# Band gap of ZrHfSe4 (single layer) as a function of biaxial strain in its plane

At which biaxial strain in its plane does the band gap of ZrHfSe4 (single layer) reach 0.724 eV, within 0.020 eV? We answer this with PBE calculations in VASP. The accessible settings are restricted to 0, +1, +2 and +3 %.

The first run, at 0 %, gives 0.509 eV. The first run, at an extreme setting, gave a value too low, so only settings on one side remain. +1 % is next and gives 0.623 eV. A straight line through the last two runs reaches the target at about +1.9 %. The nearest available setting, +2 %, gives 0.729 eV. This is within tolerance of the target, and no further runs are needed.